### Choosing the strain along [001] under uniaxial stress at which ScAlGa2In2N6 (Cm) attains a required volume per atom

At which strain along [001] under uniaxial stress does the volume per atom of ScAlGa2In2N6 (Cm) reach 13.36 Å³, to within 0.01 Å³? Calculations with MACE-MPA-0 in MACE 0.3.16 are used to find out. Calculations can be run only at the following settings: -0.5, 0, +0.5 and +1 %.

At +0.5 %, the starting point, the result is 13.33 Å³.
The current value is too low. It is known that stretching a crystal usually gives it more volume, so the appropriate next step is +1 %, for which the value is 13.36 Å³.
The result falls within the tolerance, so no further runs are needed. In all, two runs were made.